# Identifying a crystal with a specified formation energy among crystals that contain chlorine

The question is which of 13 crystals that contain chlorine has a formation energy within 0.040 eV/atom of −0.360 eV/atom. PBE+D3(BJ) calculations in GPAW 26.7.0 are done for one candidate at a time.

Values of the volume per atom from earlier calculations are available for the candidates and are summarised below.

| candidate | structure | volume per atom (Å³) |
|---|---|---|
| CdCl2 | R-3m | 24.9 |
| SbI3Cl8 | P-1 | 31.7 |
| MgCdAsCl | P-6m2 | 25.0 |
| VBiAs2Cl2 | Pm | 23.7 |
| CuCl2 | CdI2 type | 19.6 |
| NbAlAs2Cl2 | P2/m | 20.0 |
| SiSnPb2Cl12 | C2 | 30.3 |
| Nb2BiSbCl16 | C2 | 28.5 |
| AlAgNCl | R3m | 19.4 |
| VBiAs2Cl2 | P-6m2 | 21.1 |
| Sb2Br5Cl | Amm2 | 34.1 |
| NbSbCl | P3m1 | 21.5 |
| ZnCdAsCl | R3m | 26.9 |

The choice was guided by earlier results for crystals that contain chlorine, in which a larger volume per atom mostly comes with a lower formation energy.

The first candidate is Nb2BiSbCl16, with a formation energy of −1.235 eV/atom. The value is under the target. Next is AlAgNCl, whose volume per atom is smaller, at 19.4 Å³. The result is 0.198 eV/atom. A straight line through the last two results puts the target at a volume per atom of about 22.9 Å³. Of the candidates left, VBiAs2Cl2 (Pm) comes nearest, with 23.7 Å³, and it gives −0.380 eV/atom. The search ends here, as this crystal fits the target. In total, three runs were made.